Tuning the density of Ga2O3 (R-3c) by share of Ga replaced by Al

Calculations with PET-OMat-S, run in UPET 0.3.1, were set up to find the share of Ga replaced by Al at which the density of Ga2O3 (R-3c) reached 4.78 g/cm³, give or take 0.10 g/cm³. Only a fixed set of settings was available for the simulations: 0, 25, 50, 75 and 100 %.

A first calculation at 100 % yielded 3.87 g/cm³. Since the first run, at one end of the settings, had landed too low, the remaining candidates all lay on one side of it. The calculation at 75 % followed and returned 4.51 g/cm³. Since the last step had not gone far enough, a run at 50 % followed. It gave 5.12 g/cm³. In the end the target of 4.78 g/cm³ was bracketed but not met. The results for the neighbouring settings 50 % and 75 % both fell outside the tolerance, with 75 % nearer at 4.51 g/cm³. Joining them with a straight line gave an estimate of about 64 % for the point where the target would be reached.